At which strain along [001] under uniaxial stress does the mean nearest-neighbour distance of WMo (Cmmm) reach 2.7363 Å, within 0.0009 Å? Calculations with EAM in LAMMPS answer this. Runs are available only at 0, +0.5, +1 and +1.5 %.

The run at +1 % comes first and gives 2.7307 Å.

The value is too low. With only one point, the direction is unclear, so we try +0.5 %, which gives 2.7348 Å.

Still short of the target after the last step, we go further to 0 %, which yields 2.7391 Å.

No available setting reaches 2.7363 Å within tolerance. It lies between the results for the neighbours 0 % and +0.5 %, of which +0.5 % is closer, with 2.7348 Å. A straight line between them gives about +0.33 %.